Searching crystals of space group Cmcm for a target maximum zone-centre phonon frequency without LO shift

There are 9 crystals of space group Cmcm to choose from. We want one with a maximum zone-centre phonon frequency without LO shift of 755.46 cm⁻¹, give or take 20.00 cm⁻¹. Each candidate is calculated in turn with CHGNet 0.3.0 in the chgnet package.

The mean nearest-neighbour distance of every candidate is already known from earlier calculations. Here they are.

| candidate | mean nearest-neighbour distance (Å) |
|---|---|
| VGa | 2.54 |
| CdSeO4 | 1.78 |
| MgSeO4 | 1.73 |
| CuSeO4 | 1.73 |
| NbAsO4 | 1.91 |
| Si | 2.35 |
| BiAsO4 | 1.82 |
| K2SeOF4 | 2.12 |
| C | 1.54 |

Earlier results give a useful hint, at least for crystals of space group Cmcm. The mean nearest-neighbour distances and maximum zone-centre phonon frequencies without LO shift mostly move in opposite directions. So a candidate with a larger mean nearest-neighbour distance likely has a lower maximum zone-centre phonon frequency without LO shift.

First up is Si, with a maximum zone-centre phonon frequency without LO shift of 375.33 cm⁻¹.

Too low. NbAsO4 has a smaller mean nearest-neighbour distance, namely 1.91 Å, so it comes next. It gives 742.46 cm⁻¹.

That matches the target of 755.46 cm⁻¹. The search ends here, after two runs.